At what biaxial strain in the (11-20) plane does the maximum zone-centre phonon frequency without LO shift of GaAlN2 (P3m1) reach 761.95 cm⁻¹, within 1.00 cm⁻¹? We answer this with calculations using PBE in the unnamed code. Only the following settings are available for runs: -2.4, -1.6, -0.8 and 0 %.

At −1.6 %, the starting point, the result is 772.40 cm⁻¹.

Too high, but a single point says nothing about the slope. We therefore run at −0.8 %, which gives 762.45 cm⁻¹.

Since this is within the tolerance, the search is finished after two runs.